**Selecting a crystal by minimum direct gap among crystals that contain gallium**

Task: among 11 crystals that contain gallium, find one with a minimum direct gap of 2.917 eV (tolerance 0.100 eV). Method: PBEsol, in VASP, one candidate per run. Earlier calculations give the following values of formation energy for the candidates.

```
candidate           formation energy (eV/atom)
GaIn2P3 (Cm)                           -0.2505
Sc2GaIn2N5 (C2/m)                      -0.7640
GaCd2AuS4 (I-42m)                      -0.4947
Y2VGaO7 (Cm)                           -2.9417
NbGaO4 (C2/m)                          -2.4468
LaGaAu2O4 (C2/m)                       -1.6018
GaIn5As2P4 (P1)                        -0.2160
Al2GaAs2P (I-4m2)                      -0.4308
Al2GaN3 (Pmmn)                         -0.9876
GaSiCN (P3m1)                          -0.4855
Mg2GaCuSe4 (I-42m)                     -0.8102
```

In earlier results for crystals that contain gallium, the minimum direct gap is mostly smaller where the formation energy is higher. This is used to select among the candidates.

First candidate: LaGaAu2O4, with a minimum direct gap of 1.106 eV. Too low. Next candidate, lower in formation energy: Y2VGaO7 (-2.9417 eV/atom), with 3.006 eV. 3.006 eV for Y2VGaO7 is within the tolerance. Search finished after two runs.